Selection of crystals of space group Pm by density

The objective is to find, among 9 crystals of space group Pm, a crystal whose density is 5.334 g/cm³ within 0.200 g/cm³. Each candidate is calculated separately with PBEsol in VASP.

The mean atomic masses of the candidates are known beforehand and are tabulated below.

```
candidate    mean atomic mass (u)
Mn3CoB4                     33.37
Y2GaBN4                     39.30
Zr2Hf2Si3Ge                 87.04
CoIr5Si2Ge                 127.65
ScAl3In4N8                  43.58
Si5Ge4PbC2                  55.18
Al5CuPt2                    73.58
Ti3VSi2Ge2                  49.50
Ni2Ir2SiGe3                 93.48
```

For crystals of space group Pm, earlier results indicate that the density is mostly higher where the mean atomic mass is higher. This trend is used to select the next candidate. The initial candidate is Ti3VSi2Ge2, which gives 5.607 g/cm³. The result lies above the target, so ScAl3In4N8 is taken next because of its lower mean atomic mass of 43.58 u. It gives 5.415 g/cm³. The crystal sought has thus been found after two runs.